At which biaxial strain in the (0001) plane does the band gap of WSeS (P-3m1) come to 0.708 eV, within 0.006 eV? This question is answered here with HSE06@PBE calculations in GPAW. Before these calculations, the structures of the crystals had been relaxed with a different method, PBE+D3(BJ). Only the settings -2, -1, 0, +1 and +2 % were available for the runs.

I started with a run at 0 %, which gives 0.695 eV. As the value so far is too low and one run gives no direction, a second calculation at +1 % was carried out, with the result 0.675 eV. From a linear estimate based on the last two runs, the target should be reached at about -0.7 %. Running at the nearest available setting, -1 %, gives 0.724 eV. Neither -1 % nor 0 % meets the tolerance, although the target of 0.708 eV lies between their results and the two settings are neighbours. The closest result is 0.695 eV, from 0 %. Drawing a straight line between both results gives about -0.4 % for the target.